We search 15 crystals of space group P3m1 for a maximum zone-centre phonon frequency without LO shift of 417.53 cm⁻¹, with a tolerance of 10.00 cm⁻¹, calculating one candidate at a time with PBE+D3(BJ) in the unnamed plane-wave code.

The table below lists the mean atomic mass of each candidate, which is already known.

| candidate | mean atomic mass (u) |
|---|---|
| Zn3In2S6 | 56 |
| Al2SbAs | 63 |
| ReWSeS3 | 91 |
| Re2SeS3 | 91 |
| LiAsO2 | 28 |
| WMoTeS3 | 84 |
| W2Mo2TeSe7 | 103 |
| NaInCl4 | 47 |
| Ga3InTe4 | 104 |
| Al8Se5S3 | 44 |
| Ga2Tl2TeSe3 | 114 |
| Cd2AsBr | 95 |
| Ga2In2Se3S | 80 |
| Ga3InS4 | 57 |
| Mo4Te3Se4S | 93 |

Among crystals of space group P3m1, a higher mean atomic mass has mostly gone with a lower maximum zone-centre phonon frequency without LO shift in earlier results. This helps us decide which candidate to try.

The search begins with Mo4Te3Se4S, for which the result is 406.19 cm⁻¹. The value lies below the target, and the next choice is therefore ReWSeS3, with a lower mean atomic mass of 91 u. Its result is 412.92 cm⁻¹. The target of 417.53 cm⁻¹ is met within the tolerance, so this is the crystal we wanted.